For BaTiO3 (cubic perovskite), the share of Ba replaced by Sr was varied to bring the band gap to 2.331 eV, within 0.006 eV. Each run was an LAK calculation in VASP. For the geometry, structures that had previously been relaxed with r2SCAN were used. The only settings at which runs could be carried out were 0, 33.3, 66.7 and 100 %.

The first setting tried was 100 %, and the result was 2.450 eV. Since the first run had been at the end of the available settings and its value was too high, the remaining candidates all lay on one side. Running 33.3 % next gave 2.364 eV. A linear estimate based on the last two runs gave about 8 %. The run at the nearest available setting, 0 %, gave 2.333 eV. This was within the tolerance of the target, so the search ended.